The question was which of 11 crystals of space group Cmcm comes to a density of 3.6 g/cm³, within 0.2 g/cm³. I calculated the density one candidate at a time with PBE in the unnamed code. The mean atomic mass was known beforehand for all candidates, and I have listed it in the table below.

```
candidate  mean atomic mass (u)
BiTe3                    147.94
CsIn                     123.86
Sn2PbS3                   90.13
MnAl2B3                   23.56
SrHf2O5                   65.57
H                          1.01
SnPb2Se3                 128.34
Ce                       140.12
KHfO2                     62.40
WSn                      151.28
Se                        78.97
```

In earlier results for crystals of space group Cmcm, the ones with a higher mean atomic mass mostly have a higher density too, so I picked candidates with that in mind.

The search began with Ce, at 8.7 g/cm³. That is too high, so next I took a crystal with a lower mean atomic mass: KHfO2, whose mean atomic mass is 62.40 u. It gave 3.6 g/cm³. That makes this crystal the one being looked for, and the search stops here.